# Tuning the transverse strain of GeS (R3m) by strain along [0001] under uniaxial stress

At which strain along [0001] under uniaxial stress does the transverse strain of GeS (R3m) come to 0.199 %, within 0.040 %? Calculations with PBEsol in GPAW answer this. Runs are available only at the following settings: -2, -1, +1 and +2 %.

Starting at +1 %, the calculation gives -0.215 %. Going to -1 % is the natural next step, because the value is too low and a crystal that is stretched in one direction usually shrinks across it. The run at -1 % gives 0.215 %. This result is close enough to the target of 0.199 %, and the search stops after two runs. An interpolation between the runs puts the point of exactly 0.199 % at about -0.93 %.